This entry seeks the biaxial strain in the (010) plane at which Nb3Zn4W3 (Amm2) has a mean nearest-neighbour distance of 2.5054 Å. A deviation of 0.0010 Å is accepted. The runs use PET-OMat-S in UPET. Only the settings -3.6, -2.4, -1.2 and 0 % are available for runs.

Starting at −3.6 % gives a value of 2.4762 Å. It is known that stretching a crystal usually moves its atoms apart. The value reached so far is too low. The next run therefore uses −1.2 %. Its result is 2.4954 Å. A linear estimate from the last two runs puts the target near 0.0 %. The run is made at 0 %, the closest setting. The result is 2.5061 Å. This lies within the tolerance, and the search ends.